### Search among crystals that contain tin for a given formation energy

This experiment searches 9 crystals that contain tin for a formation energy of -2.2961 eV/atom, with a tolerance of 0.1000 eV/atom. The formation energy of each candidate is obtained separately with rSCAN in VASP 6.6.1. Earlier calculations give the following values of volume per atom for the candidates.

| candidate | volume per atom (Å³) |
|---|---|
| Ge3Sn2Pb7 (P3m1) | 35.67 |
| Si2GeSnO8 (Immm) | 9.20 |
| ZrSnPb2O6 (P4mm) | 14.04 |
| Sn4PbTe5 (I4/mmm) | 32.91 |
| ZrSnO3 (P4mm) | 14.39 |
| Cs2SnCl6 (Fm-3m) | 31.58 |
| Ti4PdPt3Si3Sn (R3m) | 17.50 |
| Ge3Sn (P3m1) | 25.95 |
| ThSn3 (Cu3Au type) | 26.65 |

For crystals that contain tin, previous results show that the formation energy is mostly higher where the volume per atom is larger. The next candidate is chosen with this in mind.

The search starts with Ge3Sn, which gives 0.0694 eV/atom. Above target. Next: Si2GeSnO8, smaller volume per atom (9.20 Å³). Result: -2.3222 eV/atom. The crystal sought has thus been found, and the search is complete.